We look for the pressure that brings the volume per atom of MoC (WC type) to 10.24 Å³ (tolerance 0.02 Å³), calculating with PBE in VASP. The available settings are 0, 3, 6, 9 and 12 GPa, and no others.

At 0 GPa, the result is 10.42 Å³. The value so far is too high. Since pressure lowers the volume per atom, the next setting to try is 6 GPa. It gives 10.24 Å³. That is within the tolerance, so the search stops here.